Finding a wanted maximum zone-centre phonon frequency without LO shift among crystals of three elements

Here we go through 12 crystals of three elements, calculating the maximum zone-centre phonon frequency without LO shift of one at a time with PET-OMAD-S in UPET, until one reaches 336 cm⁻¹ within 20 cm⁻¹. We already know the mean atomic mass of all candidates. It is listed here.

| candidate | structure | mean atomic mass (u) |
|---|---|---|
| Al3Cu2Ir | P4/mmm | 66.71 |
| KNaTe | P4/nmm | 63.23 |
| Al2CuAu | P-3m1 | 78.62 |
| TiNbC2 | I4_1/amd | 41.20 |
| Al6CuAg | P4/mmm | 41.66 |
| Ge2SnN4 | R3m | 45.71 |
| KNbH3 | cubic perovskite | 27.01 |
| VGe2Sb | R3m | 79.49 |
| NbAlRu2 | Heusler | 80.51 |
| Ca2ZnAs2 | I4/mmm | 59.08 |
| Al5SbAs4 | R3m | 55.64 |
| AlIn4P5 | Cm | 64.11 |

For crystals of three elements, earlier results suggest that as the mean atomic mass rises, the maximum zone-centre phonon frequency without LO shift tends to fall. That helps in choosing which candidate to try. We start with Al5SbAs4, which gives 370 cm⁻¹. This is too high, so we go to a crystal with a higher mean atomic mass: Ca2ZnAs2, whose mean atomic mass is 59.08 u. It gives 337 cm⁻¹. The search ends here, since this crystal is the one sought.